### Tuning the minimum direct gap of BaTiO3 (R3m) by strain along [0001] under uniaxial stress

The question here is which strain along [0001] under uniaxial stress gives BaTiO3 (R3m) a minimum direct gap of 2.417 eV, within 0.020 eV. We calculate the minimum direct gap with PBEsol, using GPAW 26.7.0. The calculations are possible at -1.6, -0.8, 0, +0.8 and +1.6 % and at no other setting.

The first run, at 0 %, gives 2.554 eV. The value lies above the target. Since a single run does not tell us the direction, we try −1.6 % next and obtain 2.384 eV. Because one result at −1.6 % and one at 0 % enclose the target, we place the next run at −0.8 %, between them, which gives 2.465 eV. The search ends here without a setting that works. Between −1.6 % and −0.8 % the result crosses 2.417 eV, but both values fall outside the tolerance. Of the two, −1.6 % comes closest with 2.384 eV. A straight line between them hits the target at roughly −1.27 %.